### Finding the biaxial strain in the (100) plane that gives Zr2HfTiSe8 (P2/m) its wanted density

The aim is to find the biaxial strain in the (100) plane at which Zr2HfTiSe8 (P2/m) attains a density of 6.049 g/cm³, to within 0.008 g/cm³. Calculations with rev-vdW-DF2 in VASP provide the answer. We restrict the runs to -1, -0.5, 0, +0.5 and +1 %, and no intermediate settings are computed.

We begin at 0 % and obtain 5.969 g/cm³. The search now has a value that is too low. Because stretching a crystal usually lowers its density, it turns to -0.5 %, and this run produces 6.012 g/cm³. Drawing a straight line through the two latest results puts the target near -0.93 %. At -1 %, the closest setting on offer, the result is 6.054 g/cm³. This is within the tolerance of the target value, so the search ends.